Which of 13 crystals of space group I-4m2 has a minimum direct gap of 2.767 eV, within 0.200 eV? The minimum direct gap is calculated for one candidate at a time. The calculations use HSE06@PBE in GPAW. Before these calculations, the structures were relaxed. The method for that step was PBE.

The table below shows the known mean atomic mass of each candidate.

| candidate | mean atomic mass (u) |
|---|---|
| Al2GaAs3 | 58.1 |
| MgCd2Te3 | 105.3 |
| AlIn2N3 | 49.8 |
| Al2GaP2N | 33.3 |
| AlTlH4 | 39.2 |
| Zr2SiSnO8 | 38.1 |
| AlGa2As3 | 65.2 |
| Al3BiSb2 | 88.9 |
| MgCd2S3 | 57.6 |
| LaTaSi2O8 | 42.0 |
| HfSi2PbO8 | 47.5 |
| NaGaF4 | 28.1 |
| ZrHfS4 | 66.3 |

For crystals of space group I-4m2, earlier results link two properties. When the mean atomic mass is higher, the minimum direct gap is mostly smaller. The search follows this trend. First comes NaGaF4. Its result is 6.893 eV. The result is above the target. A crystal with a higher mean atomic mass is needed. ZrHfS4 has a mean atomic mass of 66.3 u, and it gives 1.986 eV. The last two results define a straight line. That line meets the target at a mean atomic mass near 60.2 u. So Al2GaAs3 is next, at 58.1 u. It yields 1.806 eV. Against the rule of thumb, Al2GaAs3 moved the result away from the target. The mean atomic mass is not the only factor. The search continues. With the value below the target, HfSi2PbO8 is chosen for its lower mean atomic mass of 47.5 u. Its result is 2.677 eV. That is close enough to 2.767 eV. So this crystal is the answer. It took four runs.